Finding the thickness of a film with (110) faces that gives MgSe (zinc blende) a target ionisation energy

At which thickness of a film with (110) faces does the ionisation energy of MgSe (zinc blende) reach 6.474 eV, within 0.009 eV? Calculations with PBEsol in VASP 6.6.1 answer this. We are restricted to runs at 4.2, 8.4, 12.6 and 16.8 Å.

Starting at 16.8 Å, we obtain 6.304 eV. Next comes 12.6 Å, which gives 6.312 eV. It is chosen because the first run, made at the extreme setting, gave a value that was too low, so only settings on the opposite side are left to try. Since the last step helped but fell short, the next run goes further, to 8.4 Å, and gives 6.326 eV. The direction was right, the step too short. A run at 4.2 Å, further in the same direction, gives 6.475 eV. The search is therefore complete after four runs, with the result within the tolerance.